**Selection of a crystal from crystals that contain magnesium by its formation energy**

A crystal with a formation energy of -1.201 eV/atom, to within 0.090 eV/atom, is to be found among 13 crystals that contain magnesium. Each candidate is calculated in turn with PBE in SIESTA.

The mean nearest-neighbour distance of each candidate, known from earlier calculations, is listed in the following table.

| candidate | mean nearest-neighbour distance (Å) |
|---|---|
| SrMg2Bi2 (P-3m1) | 3.078 |
| Mg2Zn2Te3Se (Fmm2) | 2.630 |
| Mg5Zn5AgAu (Pm) | 2.825 |
| Mg3Cd2O5 (I4/mmm) | 2.194 |
| Mg10ZnPb (P-62m) | 3.090 |
| Mg5Cd3S8 (P3m1) | 2.499 |
| MgZn2Au (Heusler) | 2.758 |
| Mg2ZnCu3 (R-3m) | 2.642 |
| Mg2ZnPt3 (R-3m) | 2.666 |
| MgSnO3 (R-3) | 2.085 |
| Mg3ZnO4 (Pm-3m) | 2.147 |
| MgNb2SnO8 (Amm2) | 1.944 |
| CaMgO4 (P2_1/c) | 1.746 |

The choice was guided by earlier results for crystals that contain magnesium, in which the formation energy is mostly higher where the mean nearest-neighbour distance is larger.

SrMg2Bi2 is calculated first. A formation energy of -0.622 eV/atom is obtained.

With the result too high, Mg5Zn5AgAu is taken next, as its mean nearest-neighbour distance of 2.825 Å is smaller. It gives -0.006 eV/atom.

For Mg5Zn5AgAu, the value moves away from the target, which shows that the mean nearest-neighbour distance is not the only factor. The search is continued nonetheless. Since the value is too high, a candidate with a smaller mean nearest-neighbour distance is chosen. Mg3Cd2O5 (2.194 Å) gives -2.001 eV/atom.

A straight line through the last two results puts the target at a mean nearest-neighbour distance of about 2.447 Å. Of the remaining candidates, Mg5Cd3S8 comes closest with 2.499 Å, and it gives -1.212 eV/atom.

Mg5Cd3S8 gives -1.212 eV/atom and thus meets the target of -1.201 eV/atom, after four runs in total.